Search over strain along [11-20] under uniaxial stress for a target minimum optical phonon frequency of Cu (hcp)

At which strain along [11-20] under uniaxial stress does the minimum optical phonon frequency of Cu (hcp) reach 98.4 cm⁻¹, within 0.5 cm⁻¹? PBE calculations in VASP answer this. Calculations are available only at 0, +1, +2 and +3 %.

A first calculation at 0 % yields 107.9 cm⁻¹. Because the first run, at the end of the range, gave too high a value, all remaining candidates lie on one side. The next is +2 %, with a result of 102.0 cm⁻¹. A linear estimate through the last two points gives about +3.2 %, so the next run is at +3 %. It yields 98.4 cm⁻¹. This value is close enough to 98.4 cm⁻¹, so no further runs are needed. Total: three runs.